The target is a transverse speed of sound of 2.782 km/s, within 0.090 km/s. There are 10 crystals of space group Pm-3m to choose from. Candidates are calculated one by one, using PET-OMat-S in UPET.

For each candidate, the mean atomic mass is known in advance. It is shown below.

| candidate | mean atomic mass (u) |
|---|---|
| CoNi3H4 | 29.9 |
| Ca3SeC | 42.2 |
| HfCo3C | 73.5 |
| ZnCo3N | 51.2 |
| K3SF | 33.7 |
| Mg8Si3Ge | 29.3 |
| MgPb3Se4 | 120.2 |
| Sc3SnC | 53.1 |
| Li8TeS3 | 23.3 |
| Cd4Te3S | 108.1 |

Among crystals of space group Pm-3m, a higher mean atomic mass mostly goes with a lower transverse speed of sound. Earlier results show this. We use it to pick the next candidate.

First comes MgPb3Se4. Its result is 1.913 km/s. That is too low. So the next crystal should have a lower mean atomic mass. The choice is HfCo3C, with a mean atomic mass of 73.5 u. It gives 2.379 km/s. The last two results define a straight line. That line meets the target at a mean atomic mass near 33.1 u. So K3SF is next, at 33.7 u. It yields 2.626 km/s. Too low. The next candidate needs a lower mean atomic mass. That is Mg8Si3Ge, at 29.3 u. Its result is 4.462 km/s. The result is above the target. A crystal with a higher mean atomic mass is needed. CoNi3H4 has a mean atomic mass of 29.9 u, and it gives 2.743 km/s. The value lies within the tolerance. The crystal we wanted has been found.